This search looks for the biaxial strain in the (0001) plane that brings the band gap of LiYPCl (R3m) to 1.832 eV within 0.009 eV, using SIESTA 5.4.2 with LDA. The structures used here were relaxed beforehand with PBE+D3(BJ). Only the following settings are available for runs: 0, +0.75, +1.5 and +2.25 %.

At +2.25 %, the first calculation comes out at 1.950 eV. With the first run at the end of the range already too high, every remaining candidate lies on one side. The workflow picks +1.5 % and obtains 1.896 eV.

A straight line through the last two runs reaches the target at about +0.61 %. The nearest available setting is +0.75 %, which gives 1.838 eV. This is within the tolerance of the target, so the search stops here.

For reference, here are all of the runs from this section in the order they were made.

```
strain (%)  band gap (eV)
2.25                1.950
1.5                 1.896
0.75                1.838
```